At what strain along [001] under uniaxial stress does the transverse strain of SrCuO2 (P4/mmm) reach 0.202 %, within 0.020 %? Calculations with r2SCAN in the unnamed code answer this. The choice of setting is limited to -1.5, -0.75, +0.75 and +1.5 %.

The search starts at +0.75 %. The result there is −0.089 %. So far the result is too low. Since a crystal that is stretched in one direction usually shrinks across it, the search moves to −1.5 %. The value there is 0.189 %. That is within the allowed distance from 0.202 %. The search is complete.